Which shear strain between [11-20] and [1-100] gives Sb2Te (P-3m1) a mean nearest-neighbour distance of 2.964 Å, within 0.001 Å? Runs with r2SCAN+D3(BJ) in the unnamed plane-wave code settle the question. Calculations are available only at the following settings: 0, +1.5, +3 and +4.5 %.

Starting at 0 %, the value comes out as 2.981 Å. A value that is too high at an extreme setting leaves one direction open. The search moves to +3 %, which gives 2.964 Å. The value falls inside the tolerance around the target, 2.964 Å, and the search ends.